Among 11 crystals of three elements, one with a mean nearest-neighbour distance of 2.6384 Å, within 0.0300 Å, was sought. Candidates were calculated one after another with PET-OMat-S, using UPET 0.3.1.

Below, the already known mean atomic mass is listed for every candidate.

| candidate | mean atomic mass (u) |
|---|---|
| BaFe2As2 (I4/mmm) | 79.8 |
| ZrSn3O8 (P2) | 47.9 |
| Cd3FeO4 (Fmmm) | 57.1 |
| CoNi2Pt3 (P4/mmm) | 126.9 |
| ZrSiC2 (P3m1) | 35.8 |
| HfTaSi2 (P4/mmm) | 103.9 |
| CuClF (half-Heusler) | 39.3 |
| Ge3SnTe4 (Cm) | 105.9 |
| Al2B3N5 (R3m) | 15.6 |
| PbBi2Te4 (I-4m2) | 162.2 |
| Zn3Te2Se (P3m1) | 88.4 |

The choice of candidates followed earlier results for crystals of three elements, in which a higher mean atomic mass mostly came with a larger mean nearest-neighbour distance.

1. For the first candidate, ZrSiC2, the result was 2.0006 Å.
2. A candidate with a higher mean atomic mass was needed because the result was too low. HfTaSi2, with 103.9 u, gave 2.6156 Å.

With this result the crystal sought was found, and no further candidates were calculated.